Looking among crystals of four elements for a given minimum direct gap

I look among 12 crystals of four elements for one with a minimum direct gap of 2.84 eV, to within 0.10 eV. Each candidate is calculated in turn with GLLB-SC in GPAW. The structures were relaxed beforehand with r2SCAN, not with the method used here. The mean atomic mass is already known for every candidate:

| candidate | structure | mean atomic mass (u) |
|---|---|---|
| YSc2InN4 | C2/m | 43.7 |
| MgCd2Te2Se | P3m1 | 97.2 |
| ZrTiSn2O6 | Pmm2 | 47.3 |
| Cs2InAgCl6 | Fm-3m | 70.1 |
| Sc2AlInN4 | C2/m | 36.0 |
| Zn2BeSeS2 | Imm2 | 47.1 |
| K2AgSbI6 | Fm-3m | 106.9 |
| Ba2SrTi3O9 | Cmmm | 43.3 |
| Cd2HgSeS2 | Imm2 | 94.8 |
| BaZnAsF | P4/nmm | 74.2 |
| MgCd3Te2Se2 | P3m1 | 96.8 |
| Mg3Zn3Cd2Te8 | Cmm2 | 94.7 |

My choice follows earlier results for crystals of four elements, in which a higher mean atomic mass mostly came with a smaller minimum direct gap. I begin with Cd2HgSeS2 and get 1.03 eV. The result is too low. Next is ZrTiSn2O6, with a mean atomic mass of 47.3 u, which is lower. It gives 2.92 eV. This is the crystal I was looking for, and the search ends after two runs.